Which of 8 crystals of space group P6_3/mmc gives a band gap of 1.72 eV? We accept results within 0.03 eV. Calculations use GLLB-SC in GPAW 26.7.0, one candidate at a time. The crystal structures were relaxed beforehand with PBE+D3(BJ).

We list the mean atomic mass of each candidate, which is already known.

```
candidate,mean atomic mass (u)
InTe,121
InS,73
MoSe2,85
MoS2,53
WMo3S8,61
WO2,72
WS2,83
InSe,97
```

The choice is guided by earlier results for crystals of space group P6_3/mmc. They show that a higher mean atomic mass mostly comes with a smaller band gap. Candidate 1 is InS. It gives 1.66 eV. Too low. We move to a lower mean atomic mass and try WO2 (72 u). The result is 1.73 eV. This is the crystal the search was after. It took two runs to find it.